### Tuning the mean nearest-neighbour distance of MgZn2Te3 (Cm) by strain along [100] under uniaxial stress

The task is to find the strain along [100] under uniaxial stress at which MgZn2Te3 (Cm) has a mean nearest-neighbour distance of 2.6557 Å, to within 0.0004 Å. The calculations use PBEsol in the unnamed plane-wave code. Only the settings 0, +1, +2 and +3 % are available for runs.

At 0 %, the first calculation yields 2.6521 Å.

The value so far is too low. Since stretching a crystal usually moves its atoms apart, the next run uses +1 %. It gives 2.6556 Å. The value is close enough to the target, so the search ends after two runs.